Searching crystals of two elements for a wanted mean nearest-neighbour distance

From 12 crystals of two elements, find one with a mean nearest-neighbour distance of 2.5166 Å, to within 0.0400 Å. Candidates are calculated singly with CHGNet 0.3.0 in the chgnet package.

Already available for every candidate is its mean atomic mass:

\begin{tabular}{lrr}
\hline
candidate & structure & mean atomic mass (u) \\
\hline
LiIn & CsCl type & 60.9 \\
RuW7 & Im-3m & 173.5 \\
SnO2 & P2\_13 & 50.2 \\
FeSi & P2\_13 & 42.0 \\
NaHg2 & P6/mmm & 141.4 \\
Rh3Ru7 & P-6m2 & 101.6 \\
CO2 & P4\_12\_12 & 14.7 \\
CdPt & R-3m & 153.7 \\
MoC & WC type & 54.0 \\
RhGe & Pnma & 87.8 \\
SiGe7 & Amm2 & 67.1 \\
Cr3O & P-31c & 43.0 \\
\hline
\end{tabular}

Earlier results for crystals of two elements show that those with a higher mean atomic mass mostly have a larger mean nearest-neighbour distance. This guides the choice of the next candidate.

1. First comes NaHg2. Its mean nearest-neighbour distance is 3.1146 Å.
2. The result lies above the target, so RhGe, whose mean atomic mass is lower at 87.8 u, is tried. It gives 2.4911 Å.

After two runs, RhGe gives 2.4911 Å and so meets the target of 2.5166 Å.